This page follows a search among 13 crystals that contain cadmium for a mean nearest-neighbour distance of 2.4947 Å, within 0.0200 Å. Each candidate gets its own revPBE+D3 calculation in SIESTA.

For each candidate we already know the mean atomic mass, as listed below.

```
candidate,mean atomic mass (u)
ZnBe2CdSe4 (Cm),64
CdSnO2 (P4/nmm),66
Cd3Br2Cl2F2 (Fmmm),67
ZnCdO2 (P-4m2),52
Zn3CdSe4 (Pm),78
MgCdI4 (P2_1/m),107
ZnBe2CdTe2Se2 (Cm),76
Zn2CdTe3 (C222_1),104
Zn3CdS4 (Pm),55
MgCd2Te2Se (P3m1),97
Cd3HgTe3S (Ima2),119
CsCdF3 (cubic perovskite),60
HgCdSe2 (R3m),118
```

Earlier results for crystals that contain cadmium suggest a rule of thumb. If the mean atomic mass is higher, the mean nearest-neighbour distance is mostly larger as well, and this steers the search.

Our first calculation, for Zn2CdTe3, yields 2.6941 Å. We need a lower result, so we take Zn3CdSe4, with a lower mean atomic mass of 78 u. The calculation gives 2.4864 Å. That makes this crystal the one we want, and we stop here.